**Which of the crystals that contain manganese has the wanted formation energy**

Which of these 15 crystals that contain manganese has a formation energy of -0.910 eV/atom, within 0.050 eV/atom? To find out, we calculate the formation energy candidate by candidate, with LDA in SIESTA. Earlier calculations provide the mean nearest-neighbour distance of every candidate, which we collect here.

\begin{tabular}{lrr}
\hline
candidate & structure & mean nearest-neighbour distance (Å) \\
\hline
Mn2ReSi & Heusler & 2.4575 \\
Mn2AlAu & P4/mmm & 2.6301 \\
Mn2InAu & P4/mmm & 2.6984 \\
Mn2WSn & Heusler & 2.5922 \\
Mn2MoSi & Heusler & 2.4667 \\
Mn3Pt2Re3 & P-6m2 & 2.5335 \\
MnIrS4 & P2\_1/c & 2.2242 \\
Mn3GaC & Pm-3m & 2.0233 \\
Mn3Ge & Cu3Au type & 2.5198 \\
Li2MnSnS4 & I-42m & 2.3524 \\
CaMnO3 & Pnma & 1.9561 \\
VMnBi2Br2 & Pm & 2.5941 \\
MnCu2SnS4 & I-42m & 2.2850 \\
MnSi & CsCl type & 2.3827 \\
MnAu & CsCl type & 2.7055 \\
\hline
\end{tabular}

The choice is guided by what earlier results show for crystals that contain manganese. Within this group, a larger mean nearest-neighbour distance mostly comes with a higher formation energy.

The calculation for Mn2InAu comes first and gives 0.242 eV/atom.

That lies above the target, so we look for a smaller mean nearest-neighbour distance. The choice is Li2MnSnS4, whose mean nearest-neighbour distance is 2.3524 Å, and the result is -0.923 eV/atom.

This crystal is the one we were looking for, so the search ends here.